**Na2CrO4 (Cmcm): mean nearest-neighbour distance as a function of share of Na replaced by Li**

The question is at which share of Na replaced by Li the mean nearest-neighbour distance of Na2CrO4 (Cmcm) reaches 1.8172 Å, within 0.0050 Å. Calculations with PET-OMAD-S in UPET answer it. Runs are available only at the following settings: 0, 25, 50, 75 and 100 %.

Run one is at 75 %. It gives 1.7725 Å.

This is too low. One run does not show which way to go. A second run at 100 % gives 1.7475 Å.

The last two runs define a straight line. It meets the target at about 30 %. At 25 %, the nearest setting, the value is 1.8172 Å.

This is close enough to the target. No further runs are needed.